Which biaxial strain in the (10-10) plane gives Co2NiCu (R3m) a mean nearest-neighbour distance of 2.4789 Å, within 0.0005 Å, is determined here by calculations with MACE-MPA-0 in MACE 0.3.16. Runs could be performed at 0, +0.8, +1.6 and +2.4 % and at no other settings.

A first calculation at 0 % gives 2.4708 Å. The value so far was too low. Since stretching a crystal usually moves its atoms apart, the next run moved to +1.6 %, which gave 2.4786 Å. Since this is within the tolerance of the target value, the search was complete after two runs.